We seek a crystal among 11 crystals of space group Pm with a longitudinal speed of sound of 4.99 km/s, within 0.06 km/s. The longitudinal speed of sound is computed for one candidate at a time. The calculations use PET-OMat-S in UPET.

The table gives the mean nearest-neighbour distance for each candidate. These values come from earlier calculations.

| candidate | mean nearest-neighbour distance (Å) |
|---|---|
| CoNi4Pt3Si8 | 2.33 |
| TaNb7C2N2 | 2.19 |
| Ni3Pd3SiGe2 | 2.39 |
| Al6Sb4AsP | 2.55 |
| ZrHf3Ti2N6 | 2.20 |
| AlGa2In3P6 | 2.45 |
| HfNiRu2Si4 | 2.37 |
| Co2NiPtSi4 | 2.31 |
| ScAlIn2N4 | 2.02 |
| CoIr | 2.55 |
| Ta5Nb3C2N2 | 2.18 |

The choice rests on earlier results for crystals of space group Pm. There, a larger mean nearest-neighbour distance mostly comes with a lower longitudinal speed of sound.

First candidate: Ta5Nb3C2N2, with a longitudinal speed of sound of 5.45 km/s.

This is too high. So a crystal with a larger mean nearest-neighbour distance comes next. That is CoNi4Pt3Si8, with a mean nearest-neighbour distance of 2.33 Å. It gives 5.50 km/s.

This result of CoNi4Pt3Si8 runs against the guide. So the mean nearest-neighbour distance is not the only thing that counts. We go on with the search. Next is AlGa2In3P6, whose mean nearest-neighbour distance of 2.45 Å is larger. Its result is 5.37 km/s.

Too high. The next candidate needs a larger mean nearest-neighbour distance. We take Al6Sb4AsP, at 2.55 Å. The result is 5.02 km/s.

Target reached: Al6Sb4AsP gives 5.02 km/s. In total, four runs were made.